### Finding the biaxial strain in the (001) plane that gives SiGe (zinc blende) a chosen strain normal to the plane

For SiGe (zinc blende), the strain normal to the plane is to reach -0.750 %, within 0.100 %. The biaxial strain in the (001) plane needed for this is found with PET-MAD-S 1.6 calculations in UPET 0.3.1. Runs are available only at -1.6, -0.8, +0.8 and +1.6 %.

The first setting is -0.8 %. It gives 0.745 %.

So far the value is too high. It is known that a crystal that is stretched in a plane usually gets thinner across it. The search therefore moves to +0.8 %, which gives -0.698 %.

With this, the target is reached. Two runs were needed in total.